### Dependence of the mean nearest-neighbour distance of BaZrO3 (I4/mcm) on share of Ba replaced by Ca

This search addresses the share of Ba replaced by Ca at which BaZrO3 (I4/mcm) attains a mean nearest-neighbour distance of 2.2545 Å (tolerance 0.0080 Å), using SevenNet at the SevenNet-l3i5+D3(BJ) level. Calculations were restricted to 0, 25, 50, 75 and 100 %.

The first run, at 75 %, gives 2.1873 Å. A value below the target is obtained, so a second point is required to establish the trend. At 25 %, 2.2321 Å results.

The direction is confirmed but the distance is too short, so the next run is placed at 0 %. It results in 2.2705 Å. No setting meets the tolerance. The neighbouring settings 0 % and 25 % give results either side of the target of 2.2545 Å, but neither lies close enough. The nearer is 0 %, with 2.2705 Å, and a straight line between the two results reaches 2.2545 Å at about 10 %.